We search for the biaxial strain in the (010) plane at which the density of AlIn2Sb2As (Pm) reaches 4.945 g/cm³ within 0.005 g/cm³, using PBE calculations in VASP. The available settings are limited to -0.5, 0, +0.5 and +1 %.

Our starting point is 0 %, with a result of 4.982 g/cm³. So far the result is too high. From physics, stretching a crystal usually lowers its density. This points to +0.5 %, and the run gives 4.947 g/cm³. The search therefore ends after two runs, since the result falls within the tolerance.